# Selecting a crystal by elastic constant C11 from among crystals of space group I4/mmm

Among 15 crystals of space group I4/mmm, we look for one whose elastic constant C11 lies within 10 GPa of 227 GPa. The calculations use the unnamed code at the HSE06 level, one candidate at a time. Values of volume per atom from earlier calculations are available for all candidates:

```
candidate   volume per atom (Å³)
Cr2Al                       12.2
Zr3C2N                      12.6
NbPt2                       16.0
TaPt2                       16.0
Hf3C2N                      12.2
WGe2                        14.9
WSi2                        13.4
V2In                        15.7
TaNbGe                      17.2
InNiSn                      19.3
Ti3C2N                       9.7
Al4Co2CuRu                  12.1
InNi3                       12.6
Al4Co2RhRu                  12.2
Ti2N2O                      13.9
```

Earlier results for crystals of space group I4/mmm show that those with a larger volume per atom mostly have a lower elastic constant C11, and this guides the choice of the next candidate. For the first candidate, Cr2Al, the result is 419 GPa. Too high. The next choice is NbPt2, whose volume per atom of 16.0 Å³ is larger, and it yields 323 GPa. The result lies above the target. We therefore move to a larger volume per atom and try TaNbGe (17.2 Å³), which gives 222 GPa. This crystal meets the target of 227 GPa, which concludes the search after three runs.